Which of 11 crystals of four elements has a minimum direct gap of 3.5 eV, within 0.1 eV? The minimum direct gap is calculated with AM05 in Quantum ESPRESSO, one candidate at a time. The following table gives each candidate with its mean nearest-neighbour distance, taken from earlier calculations.

```
candidate   structure  mean nearest-neighbour distance (Å)
KLaZr2O6        Fm-3m                               2.2374
MgBeCd2Te4       P3m1                               2.6757
ZnCdSn2O6          R3                               2.0663
BaCaLi2As2      P-3m1                               2.8171
InGaZnO4          R3m                               1.9860
Sc2SiGeO7          Cm                               1.7555
KLaHf2O6        Fm-3m                               2.2179
Ga4SbAsP2       P-42m                               2.4308
LaAl2BiO6      P4/mmm                               2.0383
Mg2Hg2SeS3       P3m1                               2.5134
Ca2AuBrO2        R-3m                               2.2743
```

Since earlier results for crystals of four elements mostly pair a larger mean nearest-neighbour distance with a smaller minimum direct gap, the candidates are chosen accordingly. The search begins with Mg2Hg2SeS3. Its minimum direct gap is 0.5 eV. The result falls short of the target. The next candidate therefore has a smaller mean nearest-neighbour distance: InGaZnO4 (1.9860 Å), which gives 1.2 eV. Below the target, the search moves to a smaller mean nearest-neighbour distance and takes Sc2SiGeO7 (1.7555 Å). This gives 4.6 eV. The search produced no match. Its rule and the results obtained narrow the required mean nearest-neighbour distance to between 1.7555 Å and 1.9860 Å, and no candidate still untested lies in that range. Of the crystals computed, Sc2SiGeO7 gave the closest value, 4.6 eV.